Among 15 crystals that contain aluminium, we calculate the minimum direct gap of one candidate at a time with PBE in CP2K, looking for one within 0.1 eV of 1.5 eV.

Previous calculations provide a starting point: the formation energy of each candidate, shown here.

| candidate | structure | formation energy (eV/atom) |
|---|---|---|
| LuAlGa2O6 | Cm | -2.4584 |
| YAlIn2N4 | I-42m | -0.6142 |
| Al2Ga2AsP3 | Cm | -0.5165 |
| TaVAl2O8 | P2 | -2.7269 |
| Zn3AlInO6 | R3m | -1.7801 |
| TiAl2Ru | F-43m | -0.5555 |
| YAl2BiO6 | I-42m | -2.5755 |
| Al4GaP5 | R3m | -0.6374 |
| Al7As2P3N2 | Imm2 | -0.5987 |
| K2ZrAlBO6 | R3m | -2.5586 |
| VAlO4 | P-42_1m | -2.4225 |
| Al4InSb5 | R3m | -0.1718 |
| AlB2N3 | Imm2 | -1.0758 |
| Al3In4As4P3 | R3m | -0.3653 |
| YAl3N4 | Pm | -1.3221 |

Earlier results for crystals that contain aluminium offer a useful guide: those with a higher formation energy mostly have a smaller minimum direct gap.

1. The search begins with Al4GaP5, giving 2.1 eV.
2. That is too high, so the next pick has a higher formation energy: Al4InSb5, at -0.1718 eV/atom. It gives 0.6 eV.
3. A straight line through the last two results puts the target at a formation energy of about -0.4512 eV/atom. Of the crystals left, Al2Ga2AsP3 comes closest, at -0.5165 eV/atom, and it gives 1.2 eV.
4. The last two results, joined by a straight line, reach the target at a formation energy of about -0.6888 eV/atom. Among the remaining crystals, YAlIn2N4 is nearest with -0.6142 eV/atom, giving 1.4 eV.

This crystal fits the target of 1.5 eV, and the search ends here.